The mean nearest-neighbour distance of ScGaN2 (R-3m) depends on the biaxial strain in the (0001) plane. We look for the biaxial strain in the (0001) plane that gives 2.1992 Å, within 0.0010 Å. For this we run RPBE calculations in VASP 6.6.1. Settings in between cannot be run. The allowed settings are -0.5, 0, +0.5 and +1 %.

We start at 0 %. The result is 2.2053 Å. Our value is too high. It is known that stretching a crystal usually moves its atoms apart. This points to −0.5 % as the next setting. With −0.5 %, the value is 2.1989 Å. The value lies within the tolerance. We stop after two runs.